Which of 10 crystals of space group P2_1/m has a band gap of 2.99 eV, within 0.20 eV? The band gap is calculated for one candidate at a time with PBE in Quantum ESPRESSO 7.5. Before these calculations, the crystal structures had been relaxed with PBEsol.

The table below gives the known mean atomic mass of every candidate.

| candidate | mean atomic mass (u) |
|---|---|
| Ni2SiGe | 54.53 |
| MgSb2 | 89.27 |
| HfTiO4 | 48.39 |
| LaYO3 | 55.16 |
| PdPtSiGe | 100.55 |
| LaLuO3 | 72.38 |
| LuYO3 | 62.37 |
| Ta3VC4 | 80.23 |
| CsRb | 109.19 |
| Y2Si2O7 | 31.45 |

Within crystals of space group P2_1/m, earlier results link a higher mean atomic mass to a smaller band gap in most cases. This points the search to the next candidate. First comes Ta3VC4, whose band gap is 0.00 eV. This is too low, so a crystal with a lower mean atomic mass is next: HfTiO4, with 48.39 u. It gives 3.59 eV. A straight line through the last two results puts the target at a mean atomic mass of about 53.71 u. Of the remaining candidates, Ni2SiGe comes nearest, with 54.53 u, and it gives 0.00 eV. No crystal meeting the condition was found in three runs. Taken together with the guiding rule, the results narrow the wanted mean atomic mass to the interval between 48.39 u and 54.53 u. The untried candidates all lie outside it, so the search ends. The closest value obtained was 3.59 eV, for HfTiO4.